We sought the strain along [0001] under uniaxial stress at which the density of SiC (P6_3mc) reaches 3.307 g/cm³, within 0.008 g/cm³, using PET-OMAD-S calculations in UPET. The calculations are limited to -4.5, -3, -1.5 and 0 %.

At 0 %, the first calculation gave 3.217 g/cm³. So far the result is too low. It is known that stretching a crystal usually lowers its density. The search therefore moves to -3 %. There the value is 3.293 g/cm³. The last change moved toward the target but fell short. A run further on, at -4.5 %, gave 3.331 g/cm³. No available setting meets the tolerance. The results for -4.5 % and -3 %, two adjacent settings, lie on either side of 3.307 g/cm³. The better of these is -3 %, giving 3.293 g/cm³. Interpolating linearly between them, the target would be reached at about -3.6 %.